Using PBEsol in CP2K, we calculate the effective hole mass of 8 crystals of space group P4/mmm one by one until a value of 1.41 mₑ, within 0.04 mₑ, is found. All structures used here were relaxed beforehand with PBE.

For each candidate, the band gap from earlier calculations is given below.

| candidate | band gap (eV) |
|---|---|
| TaAlPb2O6 | 1.35 |
| Sr2TaAlO6 | 1.08 |
| ZrTiPb2O6 | 2.13 |
| Sr2HfTiO6 | 1.72 |
| Sr3HfTi2O9 | 1.68 |
| LuYAl2O6 | 2.84 |
| Ca2TaAlO6 | 1.68 |
| Ba2TaAlO6 | 0.90 |

Earlier results for crystals of space group P4/mmm show that those with a larger band gap mostly have a smaller effective hole mass. This guides the choice of candidates.

For TaAlPb2O6, the first candidate, the effective hole mass comes out as 0.45 mₑ.

Since the result falls short of the target, the next candidate has a smaller band gap. This is Ba2TaAlO6 (0.90 eV), which gives 1.44 mₑ.

This crystal is therefore the one sought, found after two runs.